Which of 12 crystals of space group C2 has a band gap of 4.2 eV, within 0.2 eV? We calculate the band gap with r2SCAN in GPAW, one candidate at a time. We did not relax the structures with the same method. That step was done with PBE.

The table below gives the known mean atomic mass of each candidate.

| candidate | mean atomic mass (u) |
|---|---|
| Al8Cu3Ir | 49.9 |
| ScInSi2O7 | 29.8 |
| LiTaNbAgO6 | 48.5 |
| Li2HfMoO6 | 38.4 |
| HfTiSi3Ge | 63.9 |
| CsCrP2Se7 | 72.7 |
| YSc2Al2InN6 | 36.0 |
| LiScAs2O7 | 28.5 |
| GaAuGeTe2Se2 | 107.5 |
| Al8Cu3Rh | 42.5 |
| TaNbP2 | 84.0 |
| InAgTeS | 95.6 |

Earlier results for crystals of space group C2 show that those with a higher mean atomic mass mostly have a smaller band gap. We use this to guide the choice. Our first calculation is for CsCrP2Se7. It gives 1.4 eV. Too low. The next candidate should have a lower mean atomic mass. We choose LiScAs2O7, whose mean atomic mass is 28.5 u, and get 4.2 eV. This is the crystal we were looking for.